Calculations with GFN1-xTB in tblite 0.8.0 serve to determine the share of Ge replaced by Ga at which SiGe3 (Cm) reaches a lattice parameter a of 13.4761 Å, within 0.0020 Å. The accessible settings are limited to 0, 3.7, 5.56 and 11.11 %, and no intermediate values can be run.

At 5.56 %, the first run gives 13.4973 Å.

To find the direction, a second run is made at 11.11 %, because the first value is too high. The result is 13.5749 Å.

A straight line through the last two runs reaches the target at about 4.0 %. The nearest available setting is 3.7 %, which gives 13.4796 Å.

A run further on, at 0 %, follows because the last step went the right way but stopped short. It gives 13.4716 Å.

None of the available settings gives a result within the tolerance. The target of 13.4761 Å falls between the results of the neighbouring settings 0 % and 3.7 %. 3.7 % is the closer of the two, with 13.4796 Å, and a straight line between both results meets the target at about 2.1 %.